Our question concerns Ni4N (Pm-3m): for which biaxial strain in the (110) plane is its volume per atom equal to 10.42 Å³, within a tolerance of 0.01 Å³? We answer it by calculation, using SIESTA 5.4.2 with PBE. It should be kept in mind that runs are possible at -1, -0.5, 0, +0.5 and +1 % and at no other settings.

We begin at 0 % and obtain 10.46 Å³.
Our result is too high, and we use what is known to decide the next step. As stretching a crystal usually gives it more volume, the appropriate setting is -1 %. With it we obtain 10.35 Å³.
Assuming a straight line through the two most recent points, we expect the target at about -0.36 %. The run at -0.5 %, the nearest available setting, gives 10.41 Å³.
With this result the target is met within the tolerance. In total the search required three runs.

All of the calculations described above are gathered below, listed in the order in which they were made.

```
strain (%)  volume per atom (Å³)
0                          10.46
-1                         10.35
-0.5                       10.41
```